Among 15 crystals that contain oxygen, which one reaches an elastic constant C11 of 391.2 GPa, within 10.0 GPa? Calculations with HISS in the unnamed code go through them one at a time. Each candidate's mean nearest-neighbour distance is available from earlier work, summarised here:

| candidate | mean nearest-neighbour distance (Å) |
|---|---|
| Mg2Sc6O (Fm-3m) | 2.445 |
| Ti3AsO2 (P-3m1) | 2.197 |
| Cd2SeO (P-4m2) | 2.370 |
| Zn2SiSnO6 (R3) | 1.849 |
| Zn2SeO (P-4m2) | 2.170 |
| LaCuO2 (P6_3/mmc) | 1.963 |
| Ti2SiGeO8 (I-4m2) | 1.712 |
| CaGeO3 (cubic perovskite) | 2.009 |
| SiGeSn2O8 (I-4m2) | 1.736 |
| HfZn2SiO6 (R3) | 1.850 |
| Y3AlO (Pm-3m) | 2.552 |
| Y3GaO (Pm-3m) | 2.535 |
| Ca6SiGeO2 (P4/mmm) | 2.544 |
| CaSiO3 (cubic perovskite) | 1.923 |
| Y3InO (Pm-3m) | 2.580 |

The choice is guided by a trend seen earlier for crystals that contain oxygen: those with a larger mean nearest-neighbour distance tend to have a lower elastic constant C11.

We start with Y3InO. Its elastic constant C11 comes out at 148.3 GPa.

That is too low, so a crystal with a smaller mean nearest-neighbour distance is next: CaGeO3, whose mean nearest-neighbour distance is 2.009 Å. It gives 388.4 GPa.

That is a match, which ends the search after two runs.